The task is to find the share of Nb replaced by Ta at which the density of LiNbGeO5 (Pnma) reaches 5.21 g/cm³, within 0.07 g/cm³. We answer it with PBE calculations in VASP. Calculations are available only at 0, 25, 50, 75 and 100 %, so the answer has to be chosen from among these settings.

The first run, at 25 %, gives 4.51 g/cm³.

The result falls short of the target, and one run cannot tell us which way to go. A second run at 0 % gives 4.14 g/cm³.

Taking the last two runs as points on a straight line puts the target at roughly 72 %. Running at 75 %, as near to that as the settings allow, gives 5.25 g/cm³.

The result agrees with 5.21 g/cm³ to within the tolerance, and no further runs are needed.

Taken together, the runs described so far are these, listed in the order in which they were performed:

| share replaced (%) | density (g/cm³) |
|---|---|
| 25 | 4.51 |
| 0 | 4.14 |
| 75 | 5.25 |